I ask which of 11 crystals that contain germanium has a formation energy of -2.350 eV/atom, within 0.070 eV/atom, and calculate the formation energy for one candidate at a time with PBE in CP2K. The following table collects the volumes per atom of the candidates, taken from earlier calculations.

```
candidate      structure  volume per atom (Å³)
Ti3CoPt2Si2Ge       Amm2                  14.7
Ti2V2Si3Ge            Pm                  14.4
ZrGeO4           P-42_1m                  11.5
TiSiGe              Fdd2                  15.2
NiPd3Ge4              Pm                  16.1
TiGe2O6               C2                  15.8
ZrWSi2Ge2             C2                  16.2
NiPtGe2           Pmc2_1                  15.5
PdIrGe2             P2_1                  15.6
GaAuGeSe4            I-4                  26.0
Si2GeSn           P2_1/m                  25.0
```

Earlier results for crystals that contain germanium show that those with a larger volume per atom mostly have a higher formation energy, and I use this to guide the choice.

Beginning with NiPtGe2, I get -0.359 eV/atom. Too high. I therefore pick ZrGeO4, whose volume per atom is smaller at 11.5 Å³, and obtain -2.359 eV/atom. The search is complete after two runs, since this is the crystal sought.